Tuning the static permittivity of Hf3N4 (I-43d) by share of Hf replaced by Ge

The question is at which share of Hf replaced by Ge the static permittivity of Hf3N4 (I-43d) reaches 10.72, within 1.00. Calculations with r2SCAN in the unnamed plane-wave code answer it. Runs are available only at 0, 33.3, 83.3 and 100 %.

The search starts at 0 %. The result is 40.94. The starting setting was the most extreme one available. Its value exceeded the target. Settings on the far side do not exist, so the search moved the other way. With 83.3 %, the value is 13.74. A straight line through the last two runs reaches the target at about 93 %. The nearest available setting is 100 %. It gives 11.13. This value lies close enough to the target of 10.72. The search is complete.